## Setting biaxial strain in its plane so that Bi5SbTe8Se (single layer) has the wanted ionisation energy

HSE06@PBE calculations in GPAW 26.7.0 are used to find the biaxial strain in its plane at which Bi5SbTe8Se (single layer) has an ionisation energy of 5.345 eV, to within 0.010 eV. The calculations used structures previously relaxed with r2SCAN. Calculations can be done at -2, -1, 0, +1 and +2 % only.

At 0 % the calculation gives 5.519 eV.

Above target. To find the direction, a second run at +2 %: 5.625 eV.

The last step moved away from the target, so -2 %, on the other side, is next. It gives 5.352 eV.

This is within the tolerance, so the search ends.